### Searching crystals of space group Fm-3m that contain oxygen for a wanted lattice parameter a

Out of 12 crystals of space group Fm-3m that contain oxygen, which one has a lattice parameter a of 8.15 Å (within 0.02 Å)? To find out, we calculated the lattice parameter a for the candidates one after the other, using PBEsol+U in VASP.

To guide the search, the table shows the known mean atomic mass of each candidate.

```
candidate,mean atomic mass (u)
TiSnPb2O6,68
Ba2TiPbO6,63
BaSrTi2O6,42
WMoO6,47
Sr2ZrTiO6,41
Ba2ZrTiO6,51
Ba2TiSnO6,54
Ba2ZnTeO6,56
Sr2ZnTeO6,46
Ba2HfTiO6,60
Ba2FePbO6,63
La2AlRuO6,50
```

To pick candidates, we used a trend from earlier results for crystals of space group Fm-3m that contain oxygen. There, a higher mean atomic mass mostly comes with a larger lattice parameter a.

We started with Ba2FePbO6, which gives 8.20 Å.

The result is too high. Ba2HfTiO6, with a mean atomic mass of 60 u, is a candidate with a lower mean atomic mass, and it gives 8.17 Å.

Since this is within the tolerance of the target, we can stop here.